# Which of the crystals of space group P4/mmm has the wanted mean nearest-neighbour distance

Using SevenNet-0 in SevenNet, we calculate the mean nearest-neighbour distance of 8 crystals of space group P4/mmm one by one until one reaches 2.4910 Å, within 0.0200 Å.

The table below lists each candidate with its mean atomic mass, which is known in advance.

```
candidate  mean atomic mass (u)
Mg2HfNbO6                 41.60
Sc2InBN4                  33.95
Sr2NbAlO6                 39.11
ZrNbSn2O6                 51.75
Ba2InAgO4                 70.17
BaHfTi2O6                 50.75
SrHf2PbO6                 74.78
CoPt6Si                  157.19
```

Within crystals of space group P4/mmm, the mean nearest-neighbour distance has mostly been larger where the mean atomic mass is higher, according to earlier results. This rule, limited to crystals of space group P4/mmm, steers the choice of candidates.

1. We begin with BaHfTi2O6. Its mean nearest-neighbour distance comes out as 2.0927 Å.
2. The result falls short, and the next choice is SrHf2PbO6, whose mean atomic mass of 74.78 u is higher. It yields 2.2440 Å.
3. That is too low, so the next candidate has a higher mean atomic mass: CoPt6Si, with 157.19 u. It gives 2.6430 Å.

No crystal was found. Taken together, the computed values and the search rule indicate that the wanted mean atomic mass lies between 74.78 u and 157.19 u. None of the candidates not yet computed falls there. Of the crystals computed, CoPt6Si came closest, with 2.6430 Å.